This section looks at the density of states near the Fermi level of W (bcc). We look for the thickness of a film with (110) faces where it equals 0.876 states/eV per atom, within 0.010 states/eV per atom. All runs use PBE in PySCF 2.15.1. The structures used here come from an earlier relaxation with PBEsol. Only the following settings are possible for the runs: 6.7, 9, 11.2 and 13.5 Å.

We start at 11.2 Å. The result is 0.667 states/eV per atom. The result is too low. One run is not enough to show the direction. So we also run at 9 Å, which gives 0.702 states/eV per atom. The result moved toward the target but fell short. We take a further step, to 6.7 Å, and get 0.880 states/eV per atom. So the target of 0.876 states/eV per atom is met within the tolerance. It took three runs.